At what strain along [1-100] under uniaxial stress does the minimum direct gap of Mo2SeS3 (P3m1) reach 1.860 eV, within 0.020 eV? Calculations with HSEsol in VASP 6.6.1 answer this. PBE+D3(BJ) was used for the relaxation that preceded these calculations. Runs are possible only at -3, -1.5, 0, +1.5 and +3 %.

We start at -3 % and get 2.049 eV. The value from the first run is too high. That run used an extreme setting, so every remaining setting lies on one side. We try -1.5 % next and get 1.976 eV.

A straight line through the last two runs reaches the target near +0.9 %. The nearest available setting is +1.5 %, which gives 1.815 eV. A linear estimate from the last two points gives about +0.7 %. We run the closest available setting, 0 %, and get 1.899 eV. Result of the search: no setting fits. 1.860 eV sits between the values for the neighbours 0 % and +1.5 %, and both are too far off. The nearer is 0 %, at 1.899 eV. Joining the two results by a straight line gives about +0.7 %.